Searching films with (010) faces for a given ionisation energy

Using r2SCAN in VASP 6.6.1, I calculate the ionisation energy of one candidate at a time until one of 12 films with (010) faces reaches 5.12 eV, within 0.05 eV. All structures come from an earlier relaxation with PBEsol. Earlier calculations give the band gap of each candidate, listed in the table below.

```
candidate       crystal structure                     film  band gap (eV)
MgCd3S4(010)               P2_1/m                    9.5 Å          0.348
AlGaIn3P5(010)               Imm2                    8.1 Å          1.421
CdAs(010)                    Pbca                    7.8 Å          0.910
Si2Ge3C(010)                   Cm                    3.6 Å          0.902
Cu2GeSe3(010)                  Cc                   17.6 Å          0.213
ScAl2InN4(010)                  –  12 Å, Sc at the surface          1.590
Sr2ZnWO6(010)              P2_1/c                    8.4 Å          2.568
Ta2O5(010)                   Cmmm                    6.5 Å          2.381
ZnCd3Te4(010)                  Cm                    6.8 Å          2.348
Ga2AsP(010)                    Cm                    5.9 Å          1.177
BaCSNCl(010)               P2_1/m                    4.6 Å          4.608
As2Te2S(010)                   Cm                    3.9 Å          1.488
```

Earlier results for films with (010) faces show that those with a larger band gap mostly have a higher ionisation energy. I use this to guide my choice.

1. I begin the search with AlGaIn3P5(010) and obtain an ionisation energy of 5.50 eV.
2. Too high, so the next candidate should have a smaller band gap. I pick Si2Ge3C(010), with 0.902 eV, which gives 5.11 eV.

With this crystal I have found the one with 5.12 eV, after two runs in all.